## Identifying a crystal with a given effective hole mass among crystals that contain nitrogen

For 13 crystals that contain nitrogen, the effective hole mass is computed candidate by candidate with PBEsol in SIESTA 5.4.2 until one reaches 1.8 mₑ within 0.1 mₑ. Input structures were relaxed with PBE in a separate step. For each candidate, the minimum direct gap is available from earlier calculations and is given in the table below.

```
candidate	structure	minimum direct gap (eV)
Sc2InN3	P-3m1	1.03
Sc3GaInN5	R3m	1.70
Sc3Al3In2N8	Pm	1.78
ScGa5N6	P3m1	1.88
YGa5N6	P3m1	1.52
YSc3InN5	R3m	1.29
Sc4InN5	R-3m	1.37
YAl3N4	C2/m	2.14
Hf3Si3N8	R3	2.62
Zr3Si3N8	R3	2.33
Al5BN6	R3	4.35
V3Bi3N8	Pm	0.75
YAlGa2N4	Pm	1.97
```

Earlier results for crystals that contain nitrogen show that a larger minimum direct gap mostly accompanies a larger effective hole mass. This trend guides the choice of candidates. The search starts with Sc4InN5: 0.4 mₑ. The result is too low. Next is a crystal with a larger minimum direct gap: Hf3Si3N8, with 2.62 eV. It gives 1.8 mₑ. This crystal meets the criterion. The search ends after two runs.